Reaching a target band gap for C (diamond) by adjusting the volume per atom

In this example we search for a value of the volume per atom. At that value, the band gap of C (diamond) should be 4.10 eV, give or take 0.01 eV. We use PBEsol+D4 in the unnamed plane-wave code for every run. Only the following settings can be chosen for a run: 5.331, 5.445, 5.558 and 5.672 Å³.

Our starting point is 5.331 Å³. There the calculation gives 4.16 eV.

The first run sat at one end of the range of settings, and its result came out too high. That leaves settings on one side only. The next run, at 5.445 Å³, gives 4.11 eV.

The target is reached at 5.445 Å³. The calculated value there is 4.11 eV. We used two runs in total.